The aim is to find the share of Ge replaced by Sn at which the lattice parameter c of SiGe (Pm) equals 7.13 Å, within a tolerance of 0.01 Å. The calculations use GFN1-xTB in tblite. The set of settings at which calculations were possible is limited to 0, 25, 50 and 75 %.

The starting point is 0 %, for which the calculation returns 6.97 Å.

A value that is too low at an extreme setting leaves only one direction open. Accordingly, 50 % was examined next, and it gave 7.13 Å. With this result inside the tolerance, the search is complete after two runs.